We wish to determine the strain along [1-100] under uniaxial stress that brings the transverse strain of MoN (WC type) to 0.249 %, to within 0.050 %. The calculations are made in UPET with PET-MAD-S 1.6. Only the settings -2, -1, +1 and +2 % are available for the calculations.

The first run, at +2 %, gives −0.573 %. Our result is too low, and we use what is known to decide the next step. As a crystal that is stretched in one direction usually shrinks across it, the appropriate setting is +1 %. With it we obtain −0.299 %. A linear estimate from the last two runs places the target near −1.0 %. The closest setting we can use is −1 %, and there the result is 0.255 %. This is within the tolerance of the target, so the search ends here after three runs.